## Search among crystals that contain rhodium for a target mean nearest-neighbour distance

Goal: find among 12 crystals that contain rhodium a crystal whose mean nearest-neighbour distance is 2.61 Å, within 0.01 Å. Each candidate was calculated separately with PET-OMat-S in UPET 0.3.1.

For each candidate, the mean atomic mass was known beforehand:

<table>
<tr><th>candidate</th><th>structure</th><th>mean atomic mass (u)</th></tr>
<tr><td>Al4CoNi2Rh</td><td>Fmm2</td><td>48.39</td></tr>
<tr><td>AlRh</td><td>R-3m</td><td>64.95</td></tr>
<tr><td>RhRu</td><td>P2/m</td><td>101.99</td></tr>
<tr><td>Rh7W</td><td>Fm-3m</td><td>113.03</td></tr>
<tr><td>MnRh</td><td>P4/mmm</td><td>78.92</td></tr>
<tr><td>Al3Rh</td><td>P4/mmm</td><td>45.96</td></tr>
<tr><td>TiTaNb2Rh4</td><td>Amm2</td><td>103.28</td></tr>
<tr><td>LaGa3Rh</td><td>I4mm</td><td>90.20</td></tr>
<tr><td>AgRhRu2</td><td>P3m1</td><td>103.23</td></tr>
<tr><td>Rh3W</td><td>P6_3/mmc</td><td>123.14</td></tr>
<tr><td>Cu7Rh</td><td>P-6m2</td><td>68.47</td></tr>
<tr><td>Al6CoPtRh4</td><td>P4/mmm</td><td>68.96</td></tr>
</table>

Earlier results had shown that, for crystals that contain rhodium, the mean atomic mass and mean nearest-neighbour distance mostly rise together, a higher mean atomic mass going with a larger mean nearest-neighbour distance. This informed the choice.

The search began with LaGa3Rh. Its mean nearest-neighbour distance was 2.63 Å. The value was above the target. We moved to a lower mean atomic mass and took MnRh (78.92 u), which gave 2.60 Å. This was the crystal we were looking for, so the search ended after two runs.